Here we search for the strain along [001] under uniaxial stress that brings the minimum direct gap of SiGe3Sn2N8 (Pm) to 1.55 eV, to within 0.01 eV. Each trial is a calculation with LDA in CP2K 2026.2. The structures used here were not relaxed with the same method but had been relaxed beforehand with r2SCAN. Only -2, -1, 0, +1 and +2 % are available as settings for the runs, and any answer must be chosen from among them.

The first run is made at −2 % and gives a value of 1.64 eV. Since the first run sat at the edge of the available settings and its value was too high, all remaining candidates lie on one side. Of these, 0 % comes next, and it gives 1.59 eV. From a linear estimate based on the latest two runs, the target should be reached at about +1.6 %. We choose +2 % as the nearest setting and obtain 1.51 eV. If we draw a straight line through the two most recent results, it meets the target near +1.0 %. We therefore run at +1 %, the closest available setting, and get 1.55 eV. That result is close enough to the target, 1.55 eV, and the search ends after four runs.